Band gap of B6O (R-3m) as a function of biaxial strain in the (0001) plane

The biaxial strain in the (0001) plane at which the band gap of B6O (R-3m) comes to 2.926 eV, within 0.006 eV, is sought. Calculations were performed with HSE06@PBE in GPAW 26.7.0. The crystal structures had been relaxed with PBEsol before these calculations. No settings other than -3, -2, -1 and 0 % were considered in the calculations.

A first run is made at 0 %. It gives 2.834 eV.

A value that was too low was obtained in the first run, which used one of the two extreme settings. The remaining candidates all lay on one side, and -1 % was taken next. The result was 2.880 eV.

A straight line through the last two runs reaches the target at about -2.0 %. The nearest available setting is -2 %, which gives 2.922 eV.

The deviation from the target is within the tolerance. The search was therefore closed.

For reference, all runs are collected below in the order in which they were performed.

```
strain (%)	band gap (eV)
0	2.834
-1	2.880
-2	2.922
```